The aim is to find the strain along [110] under uniaxial stress at which SiO2 (rutile) reaches a minimum direct gap of 6.93 eV, to within 0.02 eV. We use HSE06@PBE calculations, run in GPAW. The geometries come from an earlier relaxation with PBE. The settings we can compute are limited to -1.2, 0, +1.2 and +2.4 %.

The first run, at 0 %, gives 7.16 eV. Too high so far. Since one run gives no direction, we add a run at +1.2 % and get 7.05 eV. A straight line through the last two runs reaches the target at about +2.5 %. The nearest available setting is +2.4 %, which gives 6.94 eV. That is inside the tolerance for a target of 6.93 eV, so we stop after three runs.

Below is the full list of runs described so far, in the order in which they were made.

```
strain (%)  minimum direct gap (eV)
0                              7.16
1.2                            7.05
2.4                            6.94
```